### Mean nearest-neighbour distance of Ge (diamond) as a function of biaxial strain in the (111) plane

The question here is at which biaxial strain in the (111) plane the mean nearest-neighbour distance of Ge (diamond) comes within 0.001 Å of 2.458 Å. I answered it with PBEsol calculations in VASP. The answer has to come from runs at -0.75, 0, +0.75 and +1.5 %, as I cannot run at any other setting.

At 0 %, the first run gives 2.456 Å. The current value is too low. From physics, stretching a crystal usually moves its atoms apart. The next setting is therefore +0.75 %, and there the value is 2.458 Å. This is within the tolerance, so I ended the search here.